The aim is to find, among 8 sheets that contain hafnium, a crystal whose ionisation energy is 6.4 eV to within 0.1 eV. Candidates were calculated one after another using PBE in SIESTA 5.4.2.

For each candidate, the band gap has already been calculated. These values are collected below.

<table>
<tr><th>candidate</th><th>band gap (eV)</th></tr>
<tr><td>Zr2HfTeSe5</td><td>0.153</td></tr>
<tr><td>HfSnS4</td><td>0.308</td></tr>
<tr><td>ZrHfTiSe6</td><td>0.197</td></tr>
<tr><td>HfPtSe4</td><td>0.881</td></tr>
<tr><td>Hf3Se2S4</td><td>0.935</td></tr>
<tr><td>HfSn3Se8</td><td>0.256</td></tr>
<tr><td>HfPtSe2S2</td><td>0.499</td></tr>
<tr><td>ZrHfPt2Se8</td><td>0.869</td></tr>
</table>

For sheets that contain hafnium, earlier results indicate that the ionisation energy is mostly higher where the band gap is larger. The choice of candidates follows this tendency.

Starting with HfSnS4, the result is 6.6 eV. As the result exceeds the target, the search moves to a smaller band gap. The next candidate, ZrHfTiSe6 (0.197 eV), yields 5.4 eV. The last two results define a straight line. It reaches the target at a band gap of about 0.290 eV. Among those left, HfSn3Se8 is closest, at 0.256 eV, and gives 6.1 eV. The search ends here without a match. Going by the results so far and the rule that guided the search, the wanted crystal should have a band gap between 0.256 eV and 0.308 eV, but none of the untried candidates falls in that range. The closest result was that of HfSnS4, at 6.6 eV.